The study seeks the biaxial strain in the (100) plane at which BeCl2 (Ibam) has a strain normal to the plane of -0.7 %, within 0.2 %. We run rVV10 in the unnamed plane-wave code to find it. Runs are available at -2, -1, +1 and +2 % and at no other setting.

A first calculation at +2 % gives -1.6 %. With the value too low, the study turns to the side that the physics favours, because a crystal that is stretched in a plane usually gets thinner across it. It runs -1 % and obtains 0.9 %. From the last two runs, a linear estimate puts the target at about +0.9 %. The run at +1 %, the nearest available setting, returns -0.8 %. That meets the target of -0.7 % within the tolerance, and the search stops after three runs.